This search finds the biaxial strain in the (0001) plane for which Ga3InSe3S (P3m1) reaches a band gap of 0.936 eV, with a tolerance of 0.030 eV. Runs use r2SCAN+rVV10 in VASP 6.6.1. The calculations used structures previously relaxed with PBE+D3(BJ). Only the following settings are available for runs: -1.6, -0.8, 0, +0.8 and +1.6 %.

A first calculation at 0 % yields 1.127 eV. Above target, direction unknown. Next run at +1.6 %: 0.790 eV.

From a straight line through the last two points, the target lies near +0.91 %. At +0.8 %, the nearest setting, the result is 0.954 eV. The target is met within the tolerance, which ends the search.